This memo tracks a search: for ZnSi2SnO6 (C2/c), what biaxial strain in the (100) plane brings the density to 4.166 g/cm³ within 0.006 g/cm³? Each run uses PBEsol in VASP 6.6.1. Keep in mind that the calculations can only be done at 0, +0.75, +1.5 and +2.25 %.

Our first run is at +2.25 %. It comes out at 4.049 g/cm³.

So far the result is too low. We know that stretching a crystal usually lowers its density, so that points to +0.75 % as the next setting. It gives 4.127 g/cm³.

A linear estimate from the last two points puts the target near 0.00 %, so we run the closest setting, 0 %, and get 4.167 g/cm³.

Good enough: it is inside the tolerance band around 4.166 g/cm³, so no further runs are needed.